For Si3Ge2SnC2 (Amm2), the pressure is varied until the lattice parameter b reaches 6.51 Å within 0.01 Å. Each run is a PET-OMAD-S calculation in UPET. At present, the runs are limited to 0, 1.5, 3 and 6 GPa.

The search opens with a run at 0 GPa, which gives 6.54 Å. The value so far is too high. Since pressure usually shortens the lattice parameters, the next run uses 3 GPa, which gives 6.48 Å.

Following a straight line through the last two points, the target should be reached near 1.5 GPa. At 1.5 GPa, the closest available setting, the result is 6.51 Å. This is within the tolerance, so the search ends here.